For Al2O3 (R-3c), the pressure giving a density of 4.047 g/cm³, within 0.005 g/cm³, was sought. The runs used PBEsol in VASP. Runs were available for 0, 1.5, 3, 4.5 and 6 GPa, and only for these.

The first run, at 0 GPa, gave 3.954 g/cm³. 3 GPa was run next and gave 4.002 g/cm³. It lay on the side indicated by physics, since pressure raises the density and the value so far had been too low. The straight line through the last two points crossed the target at about 5.8 GPa. At 6 GPa, the nearest setting, the result was 4.047 g/cm³. The result lay within the tolerance of the target, so no further runs were made.